Searching crystals of space group P2/m that contain germanium for a crystal with the density of states near the Fermi level I need

Out of 8 crystals of space group P2/m that contain germanium, which one has a density of states near the Fermi level of 0.428 states/eV per atom within 0.010 states/eV per atom? Candidates are calculated one at a time with PBE in GPAW to answer this. The candidates and their volumes per atom, as obtained in earlier calculations, are as follows:

```
candidate   volume per atom (Å³)
Ti2SiGe                    15.43
Zr4Si3Ge                   18.55
CaLuAl4Ge4                 21.19
BaZrAl4Ge4                 22.15
SrLuAl4Ge4                 21.98
Ti4Si3Ge                   15.09
Hf4Si3Ge                   18.14
BaLuAl4Ge4                 22.90
```

The choice of candidates is guided by earlier results for crystals of space group P2/m that contain germanium, in which a larger volume per atom has mostly gone together with a lower density of states near the Fermi level. The first candidate is Hf4Si3Ge, and its density of states near the Fermi level comes out at 0.452 states/eV per atom. The result is too high, so a crystal whose volume per atom is larger comes next. That is Zr4Si3Ge (18.55 Å³), which gives 0.419 states/eV per atom. That matches the target of 0.428 states/eV per atom, and the search ends after two runs.